**What pressure gives Ge2SiN4 (P2_1/m) the minimum direct gap we want?**

The question here is which pressure brings the minimum direct gap of Ge2SiN4 (P2_1/m) to 2.941 eV, within 0.030 eV. We answer it with PBEsol calculations in Quantum ESPRESSO. Results can be obtained for 0, 4, 8 and 12 GPa and nothing in between.

To begin with, a run at 8 GPa gives 3.317 eV. That is too high, and a single run does not show which way to go, so the next run is at 12 GPa. It gives 3.475 eV.

On a straight line through the last two points, the target sits at about -1.5 GPa. The closest setting available is 0 GPa, with a result of 2.945 eV. That is within the tolerance, so the search ends here after three runs.